Finding the biaxial strain in the (100) plane that gives WMoN3F3 (Cm) the wanted in-plane stress

This memo tracks a search on WMoN3F3 (Cm). The biaxial strain in the (100) plane is varied until the in-plane stress is 2.696 GPa within 0.500 GPa. All runs use PET-OMat-S in UPET 0.3.1. Results can be obtained only for -2.4, -1.2, +1.2 and +2.4 %.

Run 1 at −1.2 % gives −2.764 GPa. Current result: too low. From physics, more stretching needs more tensile stress. So the search moves to +1.2 %. Result: 2.549 GPa. The target was 2.696 GPa. This result is within the tolerance, so the search stops.